For InAlN2 (P3m1), runs with PBEsol in VASP 6.6.1 search for the strain along [0001] under uniaxial stress that brings the uniaxial stress to 1.320 GPa, within 0.300 GPa. At settings other than -1, -0.5, +0.5 and +1 %, no runs can be done.

With −0.5 % as the starting point, the value is −1.401 GPa. Next is +0.5 %, chosen because more stretching needs more tensile stress and the value so far is too low. It gives 1.420 GPa. The target of 1.320 GPa is met within the tolerance, and the search is complete after two runs. Between the runs, an interpolation places exactly 1.320 GPa at about +0.465 %.